We ask which of 9 crystals that contain tungsten has a formation energy of −2.34 eV/atom, within 0.02 eV/atom. We compute the formation energy for one candidate at a time with HSE06 in the unnamed plane-wave code.

Earlier calculations give the mean nearest-neighbour distance of each candidate, as listed below.

| candidate | mean nearest-neighbour distance (Å) |
|---|---|
| W3As4 (I4/mmm) | 2.609 |
| W3Si4 (I4/mmm) | 2.573 |
| Au4W (I4/m) | 2.816 |
| WMoS6 (P4/n) | 2.137 |
| Ti2InW (P4/mmm) | 2.773 |
| WSi3O8 (Immm) | 1.793 |
| TaW5Mo2 (I4/mmm) | 2.744 |
| ZnWN2 (P6_3/mmc) | 2.127 |
| Ta2RuW (Heusler) | 2.759 |

Among crystals that contain tungsten, those with a larger mean nearest-neighbour distance mostly have a higher formation energy, according to earlier results. The search uses this trend. We compute Ti2InW first and obtain −0.21 eV/atom. Since the value is above the target, we try WSi3O8, with a smaller mean nearest-neighbour distance of 1.793 Å. This gives −2.34 eV/atom. The search is complete after two runs, as this crystal meets the target within the tolerance.